Here the aim is to adjust the pressure until the mean nearest-neighbour distance of Ba2ZnMoO6 (Fm-3m) comes within 0.003 Å of 2.097 Å. Each run is a calculation with PBE in the unnamed plane-wave code. It should be kept in mind that runs are possible at 0, 4, 8, 12 and 16 GPa and at no other settings.

Our starting point is 8 GPa, which gives 2.121 Å. Our result is too high, and we use what is known to decide the next step. As pressure usually brings the atoms closer together, the appropriate setting is 16 GPa. With it we obtain 2.098 Å. Since this value is close enough to the target of 2.097 Å, the search is complete. It took two runs.